## Solving for pressure at a prescribed Fermi velocity of AlCuPtRh (F-43m)

We seek the pressure that brings the Fermi velocity of AlCuPtRh (F-43m) to 4.04 ×10⁵ m/s, within 0.01 ×10⁵ m/s, using PBEsol calculations in GPAW. Restriction: the setting is limited to 0, 3, 6 and 9 GPa.

Starting at 0 GPa: 4.00 ×10⁵ m/s. The starting setting was at one end of the range, and it fell short. Hence only settings on the opposite side are left, and 3 GPa is tried next, giving 4.03 ×10⁵ m/s. This is within the tolerance, and the search ends.